Search among films with (11-20) faces that contain antimony for a given electron affinity

Question: which of the 10 films with (11-20) faces that contain antimony has an electron affinity of 4.006 eV, within 0.020 eV? The electron affinity is calculated with PBE in SIESTA, one candidate at a time. The table lists the band gap of each candidate as obtained in earlier calculations.

| candidate | crystal structure | film | band gap (eV) |
|---|---|---|---|
| Al4Sb2AsP(11-20) | R3m | 4.2 Å | 1.786 |
| AlGaSbAs(11-20) | P3m1 | 4.2 Å | 1.666 |
| Ga4SbAsP2(11-20) | – | 8 Å, As at the surface | 0.918 |
| GaInSb2(11-20) | R3m | 9.1 Å | 0.718 |
| AlIn2SbAs2(11-20) | P3m1 | 6.6 Å | 0.545 |
| In3SbP2(11-20) | P3m1 | 4.4 Å | 1.623 |
| AlB2SbP2(11-20) | P3m1 | 3.6 Å | 1.275 |
| Ga4InSb5(11-20) | R3m | 4.5 Å | 1.074 |
| In2SbP(11-20) | R3m | 4.4 Å | 1.560 |
| Al3GaSb4(11-20) | R3m | 11.0 Å | 0.602 |

Trend for films with (11-20) faces that contain antimony from earlier results: larger band gap, mostly smaller electron affinity. The candidates are chosen accordingly. The first candidate is AlB2SbP2(11-20). Its electron affinity: 3.897 eV. Below the target, so the choice moves to a smaller band gap. Ga4InSb5(11-20) (1.074 eV) gives 3.639 eV. Result for Ga4InSb5(11-20): further from the target, against expectation from band gap. The search continues nonetheless. Since the last result is too low, the next candidate has a smaller band gap: AlIn2SbAs2(11-20), at 0.545 eV, giving 4.351 eV. A straight line through the last two results puts the target at a band gap of about 0.801 eV. Nearest among those left: GaInSb2(11-20) (0.718 eV), which gives 3.746 eV. Linear estimate from the last two results: band gap about 0.644 eV. Closest remaining candidate: Al3GaSb4(11-20), at 0.602 eV. Result: 4.000 eV. The result matches the target 4.006 eV, so this is the crystal looked for. The search stops after five runs.